### Setting the volume per atom of Ta3AlC2 (P6_3/mmc) through the strain along [1-100] under uniaxial stress

For Ta3AlC2 (P6_3/mmc), a volume per atom of 13.38 Å³ is wanted, within 0.01 Å³. The strain along [1-100] under uniaxial stress that gives it is found from PBE calculations in VASP. The runs are limited to -2, -1, 0, +1 and +2 %.

A first run at +2 % gives 13.52 Å³.

The present value is too high. The side to search is set by a known relation: stretching a crystal usually gives it more volume. Accordingly 0 % is used. It yields 13.38 Å³.

With this, the tolerance is met after two runs. No further runs are made.